The share of Cl replaced by Br at which the volume per atom of LiCl (rock salt) equals 20.61 Å³ within 0.20 Å³ is sought. Calculations are carried out with r2SCAN in GPAW 26.7.0. The available settings are limited to 0, 25, 50, 75 and 100 %, and no runs are possible at other values.

The first run is made at 0 % and gives 16.75 Å³. Because the first run was placed at the end of the available range and its value was too low, the search is restricted to the settings on one side. The next run uses 50 %, and 18.81 Å³ is obtained. The last two runs are joined by a straight line, which meets the target at roughly 94 %. A run at 100 %, the nearest available setting, yields 20.74 Å³. The search therefore ends, the target of 20.61 Å³ having been reached within the tolerance after three runs.